We want to find the biaxial strain in the (001) plane at which V3WO8 (Cmmm) has a volume per atom of 10.627 Å³, within 0.030 Å³. The runs are done with r2SCAN in VASP. Keep in mind that calculations are available only at -2, -1, 0, +1 and +2 %, so the answer has to be one of these settings.

A first run at +1 % gives 10.482 Å³.

So far the result is too low. Recall that stretching a crystal usually gives it more volume. Following that, we try +2 % next and obtain 10.619 Å³.

That is close enough to the target of 10.627 Å³, and the search ends after two runs.